We look for the thickness of a hydrogen-capped film with (110) faces at which SiC (zinc blende) has a minimum direct gap of 1.89 eV, within 0.04 eV, and run optB88-vdW calculations in SIESTA 5.4.2 to find it. For this question, the data set offers runs at 6.2, 9.2, 12.3 and 15.4 Å and nowhere else.

We start at 9.2 Å and obtain 2.20 eV. Too high, but one run leaves the direction unknown. We therefore run at 6.2 Å, which yields 2.64 eV. Since the result moves away from the target, the next run goes to 15.4 Å, on the other side. It gives 1.87 eV. With this result inside the tolerance, the search is complete.